# Finding a crystal with a wanted band gap among crystals of 5 elements

A band gap of 1.17 eV, within 0.10 eV, is wanted from one of 13 crystals of 5 elements. Calculations with r2SCAN in GPAW test the candidates one after another.

From earlier calculations, the candidates have these formation energies:

| candidate | structure | formation energy (eV/atom) |
|---|---|---|
| MgCd2HgTe2S2 | Cm | -0.704 |
| Mg2GaAgSe2S2 | Pmn2_1 | -1.080 |
| BaSrScNbO6 | R3 | -3.412 |
| Zn2Sn2SbAsP2 | P1 | -0.215 |
| AlGaIn2Sb2As2 | Pmm2 | -0.321 |
| Mg2Zn3CdTe2Se4 | Cm | -0.924 |
| CdHgPbTe2Se | Cm | -0.419 |
| ZrHfTi2Si4Ge4 | C2 | -0.437 |
| Ag2HgSnTe2S2 | Fmm2 | -0.231 |
| Ti2TaNbCu2Ru2 | Pmm2 | -0.271 |
| Si3Ge2SnPb2C4 | P1 | 0.622 |
| KPTeH2O3 | Cm | -1.444 |
| BaSrH3Se6N | P-62c | -0.571 |

Earlier results on crystals of 5 elements show formation energy and band gap moving in opposite directions in most cases. So a higher formation energy points to a smaller band gap.

1. First comes MgCd2HgTe2S2, with a result of 0.52 eV.
2. That is too low. So we take a crystal with a lower formation energy: KPTeH2O3, at -1.444 eV/atom. It gives 3.56 eV.
3. A straight line through the last two results puts the target at a formation energy of about -0.862 eV/atom. The closest remaining candidate is Mg2Zn3CdTe2Se4, at -0.924 eV/atom. It gives 1.30 eV.

After three runs, no crystal reached the target of 1.17 eV. The results and the search rule point to a formation energy between -0.924 eV/atom and -0.704 eV/atom. None of the untried candidates falls there. The closest was Mg2Zn3CdTe2Se4, with 1.30 eV.